Choice of the strain along [0001] under uniaxial stress for a given elastic constant C13 of GeC (R-3m)

This section finds the strain along [0001] under uniaxial stress that gives GeC (R-3m) an elastic constant C13 of 19.66 GPa. The tolerance is 1.00 GPa. PBEsol calculations in Quantum ESPRESSO are used. Runs are possible only at -1.2, 0, +1.2 and +2.4 %.

A first calculation at -1.2 % yields 44.72 GPa. The search started at an end of the range. That result is too high. The remaining settings all lie on one side. We run 0 % next and obtain 35.98 GPa. A straight line through the last two runs reaches the target at about +2.2 %. The nearest available setting is +2.4 %. It gives 20.10 GPa. The result meets the target of 19.66 GPa within the tolerance. The search ends after three runs.